Finding a given minimum direct gap among crystals that contain germanium

The target is a minimum direct gap of 0.93 eV, within 0.10 eV. The candidates are 14 crystals that contain germanium. They are calculated one after the other with r2SCAN in VASP. The crystal structures were relaxed beforehand with PBEsol.

The mean atomic mass is known for every candidate. It is given below:

```
candidate,structure,mean atomic mass (u)
Si4Ge,C2,37.0
ZrGeO4,I4_1/a,38.0
TiGeO4,F-43m,30.7
Ti2GeO6,C2,29.4
Sc2GeTe4,I-4m2,96.1
Ge3P2N2,P2_1/m,44.0
Ba3GeSe4,Pm-3m,100.1
SiGeN2O,Cm,28.9
Si3GeSn2N8,Pm,36.2
SiGeSn2O8,I-4,38.8
MgZnGe2O6,Cm,33.1
HfZn2GeO6,R3,47.8
Mg2GeO4,spinel,26.5
Si2GeSnO8,Cmm2,31.3
```

Among crystals that contain germanium, those with a higher mean atomic mass mostly have a smaller minimum direct gap. We use this trend to choose the next candidate.

1. We start with ZrGeO4, which gives 4.63 eV.
2. This is too high. The next candidate should have a higher mean atomic mass. Sc2GeTe4, at 96.1 u, gives 0.42 eV.
3. The value falls short. A lower mean atomic mass should help, so HfZn2GeO6 (47.8 u) is next. It gives 3.77 eV.

The search ends without a match. The results so far and the search rule place the wanted mean atomic mass between 47.8 u and 96.1 u. None of the untried candidates falls in that range. The closest result was 0.42 eV, for Sc2GeTe4.